Among 10 crystals with the half-Heusler structure, we look for one with an elastic constant C11 of 46 GPa, within 7 GPa, calculating each candidate separately with PET-MAD-S 1.6 in UPET.

Below, the formation energy of each candidate is given as found in earlier calculations.

| candidate | formation energy (eV/atom) |
|---|---|
| BaHF | -2.4253 |
| ScAuGe | -0.7551 |
| ScAuSn | -0.8392 |
| InAuPd | -0.1629 |
| AlGaAu | -0.3468 |
| PdPtSi | -0.7319 |
| LiScSn | -0.3973 |
| HfRuTe | -0.6771 |
| InAgSn | 0.1340 |
| LiMgHg | -0.0491 |

For crystals with the half-Heusler structure, earlier results suggest that the formation energy and the elastic constant C11 tend to move in opposite directions. Candidates with a higher formation energy are therefore expected to have a lower elastic constant C11.

The search begins with BaHF. Its elastic constant C11 is 70 GPa. Since the value is too high, we turn to ScAuGe, with a higher formation energy of -0.7551 eV/atom. The result is 130 GPa. For ScAuGe, the result moved away from the target. This shows that the formation energy is not the whole story. The search goes on from here. Since the value is too high, we turn to InAgSn, with a higher formation energy of 0.1340 eV/atom. The result is 45 GPa. That matches the target of 46 GPa, so this is the crystal that was sought.